There are 11 crystals of three elements to choose from, and the goal is a mean nearest-neighbour distance of 2.359 Å within 0.040 Å. Candidates are calculated in turn with PBE in CP2K. The table below gives the known mean atomic mass of each candidate.

```
candidate,structure,mean atomic mass (u)
TaMnH,Amm2,78.97
Si3GeO8,Pmmm,23.74
TiNbMo2,Imm2,83.17
CsReSe4,I4_1/amd,105.83
GaH2F,P4/mmm,22.68
ZrTaC2,R-3m,74.05
TaAgN2,R-3m,79.21
TaNbN2,Pmma,75.47
Zr2Ti3N5,Immm,39.61
LuYO3,R32,62.37
RbAgSe,I4/mmm,90.77
```

Among crystals of three elements, a higher mean atomic mass has mostly gone with a larger mean nearest-neighbour distance in earlier results, so the next candidate is chosen accordingly.

Starting with TaAgN2, the calculated mean nearest-neighbour distance is 2.235 Å. To bring the value up, the next candidate has a higher mean atomic mass: RbAgSe (90.77 u). The result is 2.815 Å. From the last two results, the linear estimate is a mean atomic mass of about 81.68 u. Among those left, TiNbMo2 is nearest with 83.17 u. It gives 2.720 Å. After three runs, the search ends without a match. Going by the results so far and the rule that guided the search, the crystal we want should have a mean atomic mass between 79.21 u and 83.17 u, but none of the untried candidates falls in that window. The closest result was that of TaAgN2, at 2.235 Å.